**Search over biaxial strain in its plane for a target ionisation energy of TlI (single layer)**

I wanted to find the biaxial strain in its plane at which TlI (single layer) had an ionisation energy of 5.57 eV, to within 0.01 eV, and ran r2SCAN calculations in VASP 6.6.1 to find it. Runs were possible at 0, +0.5, +1 and +2 % and at no other settings.

At 0 %, the first result was 5.48 eV. The result from the first run, made at an end setting, was too low. Because no setting existed past that end, the search could only continue in one direction, and +0.5 % gave 5.53 eV. A straight line through the last two runs reached the target at about +0.90 %. The nearest available setting was +1 %, which gave 5.57 eV. Since that was close enough to 5.57 eV, no further runs were needed.